To find the pressure at which SiGeO4 (Imm2) has a lattice parameter a of 5.397 Å within 0.002 Å, runs at several settings are calculated with r2SCAN in VASP 6.6.1. Calculations are available only at 0, 2.5, 5 and 7.5 GPa.

Starting at 5 GPa, the result is 5.386 Å.
The value found up to this point is too low. Pressure usually shortens the lattice parameters, so the search moves to 2.5 GPa, where the result is 5.398 Å.
The target is reached within the tolerance, and the search finishes here.
By interpolation between the runs, the setting for exactly 5.397 Å is about 2.71 GPa.